Question: which share of Ge replaced by Si gives TiCo6Ge6 (P6/mmm) a volume per atom of 12.56 Å³, to within 0.06 Å³? Runs with UPET 0.3.1 at the PET-OMat-S level settle it. No setting other than 0, 33.3, 50, 83.3 and 100 % can be run.

The run at 100 % comes first and gives 11.75 Å³.
Since the first run was already at an end of the range and came out too low, all remaining settings lie on one side. 83.3 % is next and gives 11.95 Å³.
A straight line through the last two runs reaches the target near 32 %. The nearest available setting, 33.3 %, gives 12.55 Å³.
The target, 12.56 Å³, is met within tolerance, and the search ends.

The runs described above, in sequence:

| share replaced (%) | volume per atom (Å³) |
|---|---|
| 100 | 11.75 |
| 83.3 | 11.95 |
| 33.3 | 12.55 |